At which biaxial strain in the (001) plane does the minimum optical phonon frequency of ZrHfO4 (P-4m2) reach 85.9 cm⁻¹, within 2.0 cm⁻¹? Runs with PBEsol in VASP 6.6.1 answer this. Only the settings 0, +0.5, +1 and +1.5 % are available for calculation, and no values in between can be run.

First, 0 %: the run gives 98.3 cm⁻¹. The search began at the limit of the available settings, and the result there was too high. With only one direction left open, the next run took +1 % and returned 72.5 cm⁻¹. The last two runs, joined by a straight line, point to about +0.48 %. At +0.5 %, the nearest available setting, the result is 86.8 cm⁻¹. Since the result is within the tolerance, the search ends.

Each run mentioned above appears in the table below, listed in the order it was made.

| strain (%) | min. optical phonon at Γ (cm⁻¹) |
|---|---|
| 0 | 98.3 |
| 1 | 72.5 |
| 0.5 | 86.8 |